The question is at which strain along [010] under uniaxial stress the mean nearest-neighbour distance of WMoTe4 (P2_1/m) reaches 2.7293 Å, within 0.0006 Å. I answered it with r2SCAN+D3(BJ) calculations in VASP. The available settings for runs are -3.6, -2.4, -1.2 and 0 %, and no others.

At 0 %, the first run gives 2.7378 Å. The value so far is too high. Since stretching a crystal usually moves its atoms apart, the next run was -2.4 %, which gave 2.7305 Å. Since the last step helped but not enough, the next setting is -3.6 %, which gives 2.7273 Å. No setting reaches the target of 2.7293 Å within the tolerance. The target lies between the results for -3.6 % and -2.4 %, which are neighbouring settings, but neither result is close enough. The closest is -2.4 %, at 2.7305 Å. A straight line between the two results reaches 2.7293 Å at about -2.9 %.